Here the task was to find, among 12 crystals of space group P3m1, a crystal with a density of 7.4 g/cm³ (tolerance 0.2 g/cm³). We worked through them one by one with PBE+D3(BJ) calculations in VASP. We already had the mean atomic mass for each candidate, as the table below shows.

```
candidate   mean atomic mass (u)
Hg2SnPbO5                  89.68
Hf2TaSe3S3                 96.78
Hf3SnSe5S3                 95.43
WAsBr                     112.89
MgZnAsI                    72.88
Cd8Se3S5                   81.03
NbReW2Se8                 106.55
ReWTe3Se                  138.64
VSbAs2Cl2                  65.57
Hf5Se8S2                  105.89
WMoTe2Se2                 115.49
NbSn2Se3S3                 73.71
```

Among crystals of space group P3m1, earlier results showed a higher mean atomic mass mostly going with a higher density, and that guided which candidate we picked. Our first calculation was for Cd8Se3S5 and gave a density of 5.1 g/cm³. It was too low, so we went for a crystal with a higher mean atomic mass. That was Hf5Se8S2, at 105.89 u, and it came out at 7.4 g/cm³. That matched 7.4 g/cm³, which made this the crystal we had been after.